Selecting from crystals that contain sulfur by target band gap

Among 16 crystals that contain sulfur, the task is to find a crystal whose band gap is 3.46 eV to within 0.10 eV. The band gap is calculated with LDA, in ABINIT, candidate by candidate. All structures were relaxed with PBEsol before these calculations.

Listed below is the mean atomic mass of each candidate, known beforehand.

| candidate | mean atomic mass (u) |
|---|---|
| Cd4Se3S (P-4m2) | 89.8 |
| B2CS (R3m) | 16.4 |
| Zn2SeS (R3m) | 60.4 |
| Na3ScIn2S6 (C2/m) | 44.7 |
| BeS (wurtzite) | 20.5 |
| BaSrC4S4N4 (C2) | 32.7 |
| Pb2SeS (P3m1) | 131.4 |
| BaS3 (P-42_1m) | 58.4 |
| Li6HS2I (C2) | 23.4 |
| Hg2SeS (P3m1) | 128.1 |
| BaS (rock salt) | 84.7 |
| Na3NbS4 (P-43m) | 36.3 |
| Cd2SeS (P3m1) | 84.0 |
| Mg2SeS (P3m1) | 39.9 |
| Na3TaS4 (P-43m) | 47.3 |
| AgBiS2 (R-3m) | 95.2 |

Earlier results suggest that, within crystals that contain sulfur, the band gap is mostly smaller where the mean atomic mass is higher. This informs the next choice.

First comes Pb2SeS. Its band gap is 1.02 eV.

Below target. Next is BaS3, whose mean atomic mass is lower, at 58.4 u. It returns 1.26 eV.

As the value is below the target, BeS is chosen next for its lower mean atomic mass of 20.5 u. It yields 3.41 eV.

The result is close enough to the target, and the search among crystals stops here.